## Finding the thickness of a film with (010) faces that gives ZrO2 (P2_1/c) a chosen minimum direct gap

The question is which thickness of a film with (010) faces brings the minimum direct gap of ZrO2 (P2_1/c) to 1.975 eV, within 0.008 eV. Calculations with PBE in GPAW 26.7.0 answer it. The available settings are 5.2, 7.9, 10.5 and 13.1 Å. No others can be run.

Run one is at 13.1 Å. It gives 1.961 eV.

The first setting lay at the edge of the range. The resulting value was too low. The search could only continue in one direction. It continued with 10.5 Å. The value there is 1.980 eV.

The value falls inside the tolerance. The search took two runs in all.